# Finding the biaxial strain in the (001) plane at which Ir (fcc) reaches a target in-plane stress

At which biaxial strain in the (001) plane does the in-plane stress of Ir (fcc) come to 18.1 GPa, within 2.0 GPa? This is determined with PBEsol in VASP 6.6.1. The accessible settings are limited to -3, -1.5, +1.5 and +3 %.

A first run at -3 % gives -24.6 GPa.

As more stretching needs more tensile stress and the result so far is too low, the search moves to -1.5 %, giving -11.5 GPa.

A straight line through the last two runs reaches the target at about +1.9 %. The nearest available setting, +1.5 %, gives 9.8 GPa.

A linear estimate from the last two runs puts the target at about +2.7 %. The nearest setting available is +3 %, which gives 18.0 GPa.

The result matches the target of 18.1 GPa within tolerance, and no further runs are needed.

The table below gives every run in chronological order.

| strain (%) | in-plane stress (GPa) |
|---|---|
| -3 | -24.6 |
| -1.5 | -11.5 |
| 1.5 | 9.8 |
| 3 | 18.0 |